An ionisation energy of 5.79 eV, to within 0.06 eV, is sought among 10 films that contain cadmium. One candidate at a time is calculated with HSEsol in VASP. The calculations were performed on structures previously relaxed at the PBEsol level.

The band gap of each candidate is known from earlier calculations and is listed in the following table.

| candidate | crystal structure | film | band gap (eV) |
|---|---|---|---|
| Cd3Ge5Pb2N10(11-20) | – | 8 Å, Pb at the surface | 1.435 |
| Cd3TeSe2(11-20) | P3m1 | 6.6 Å | 2.252 |
| CdHg2Te3(11-20) | P3m1 | 9.2 Å | 1.455 |
| Cd2HgTe2Se(11-20) | P3m1 | 6.8 Å | 1.895 |
| Zn3CdO4(11-20) | P3m1 | 8.2 Å | 2.406 |
| CdGeAs2(110) | – | 8 Å, As at the surface | 1.137 |
| Cd2HgSeS2(11-20) | P3m1 | 8.4 Å | 2.057 |
| HgCdTe2(100) | Pmn2_1 | 6.9 Å | 2.110 |
| CdO(11-20) | wurtzite | 5.4 Å | 2.060 |
| V2CdO6(010) | C2/m | 7.1 Å | 3.603 |

Among films that contain cadmium, those with a larger band gap have mostly been found to have a higher ionisation energy as well. The choice is guided accordingly. A first calculation is made for CdO(11-20), giving 6.74 eV. Since the result is too high, a smaller band gap is required. The candidate Cd3Ge5Pb2N10(11-20) (1.435 eV) gives 5.41 eV. By a straight line through the last two points, the target lies near a band gap of 1.614 eV. CdHg2Te3(11-20), with 1.455 eV, comes closest and gives 5.53 eV. Too low a value calls for a larger band gap, and Cd2HgTe2Se(11-20), with 1.895 eV, is calculated next, yielding 5.76 eV. The target, 5.79 eV, is met by this crystal, which is therefore the one sought.